### The biaxial strain in the (0001) plane that gives MgZnSe2 (R3m) a chosen maximum zone-centre phonon frequency without LO shift

Runs with LDA in SIESTA 5.4.2 determine the biaxial strain in the (0001) plane at which MgZnSe2 (R3m) has a maximum zone-centre phonon frequency without LO shift of 312.7 cm⁻¹, within 0.6 cm⁻¹. Runs are possible at -0.75, 0, +0.75 and +1.5 % only.

The first run, at +1.5 %, gives 305.4 cm⁻¹. The first result, from a setting at the end of the range, lies below the target. The remaining settings all lie on one side, and the search picks +0.75 % from them. This run returns 308.6 cm⁻¹. A linear estimate from the last two runs puts the target near -0.21 %. The run at 0 %, the closest setting available, gives 312.4 cm⁻¹. This meets the target of 312.7 cm⁻¹ within the tolerance, so no further run follows.

All runs appear below in the sequence in which they were carried out.

```
strain (%),"max. phonon at Γ, no LO shift (cm⁻¹)"
1.5,305.4
0.75,308.6
0,312.4
```